**Selection of a crystal from films that contain zinc by its ionisation energy**

Which of 10 films that contain zinc has an ionisation energy of 5.04 eV, within 0.04 eV? The ionisation energy is calculated for one candidate at a time, with PBE+D4 in CP2K. Relaxation of the crystal structures had been carried out with PBEsol in advance. The band gap of each candidate, known from earlier calculations, is listed in the following table.

| candidate | crystal structure | film | band gap (eV) |
|---|---|---|---|
| ZnTe(10-10) | wurtzite | 14.8 Å | 1.641 |
| ZnS(10-10) | P6_3mc | 4.4 Å | 0.772 |
| MgZnSe2(11-20) | P3m1 | 6.1 Å | 2.515 |
| CdZnS2(11-20) | P3m1 | 7.9 Å | 2.247 |
| ZnO(10-10) | wurtzite | 11.2 Å | 0.958 |
| ZnCdTe2(110) | I-42d | 8.9 Å | 1.716 |
| Zn2HgSeS2(100) | Imm2 | 5.9 Å | 1.678 |
| Zn2SeS(11-20) | P3m1 | 7.8 Å | 2.475 |
| Zn3SeS2(100) | Imm2 | 5.8 Å | 2.275 |
| MgZn2Te2Se(100) | Imm2 | 6.4 Å | 1.727 |

In the earlier results for films that contain zinc, the ionisation energy was mostly higher for crystals whose band gap is larger. This trend guided the order in which candidates were examined. The calculation for the first candidate, Zn2SeS(11-20), yields 6.00 eV. Since the value is too high, a candidate with a smaller band gap is chosen. ZnTe(10-10) (1.641 eV) gives 5.06 eV. The target of 5.04 eV is matched within the tolerance by this crystal, and the search was closed after two runs.